**Finding the pressure that gives Lu2NbVO8 (C2) a target extinction coefficient at 193 nm**

We search for the pressure at which the extinction coefficient at 193 nm of Lu2NbVO8 (C2) reaches 1.080 within 0.003, computing each run with r2SCAN in VASP 6.6.1. We take the crystal structures as relaxed with PBEsol and do not relax them again. The setup permits runs at 0, 1.5, 3 and 4.5 GPa. No intermediate or further settings enter the calculation.

We begin with a run at 0 GPa. It gives 0.971. The value from the first run is too low. That run used an extreme setting, so the search moves to the one side left open and tries 1.5 GPa. The result is 1.041. The last two runs define a line that meets the target at roughly 2.3 GPa. We take the nearest setting, 3 GPa, and get 1.075. The direction is right and the step too small. We run next at 4.5 GPa, which yields 1.088. Neither 3 GPa nor 4.5 GPa gives a result within the tolerance, although the target of 1.080 lies between them and no setting exists in between. The closer of the two is 3 GPa with 1.075. Drawing a straight line between both results, we estimate 3.6 GPa.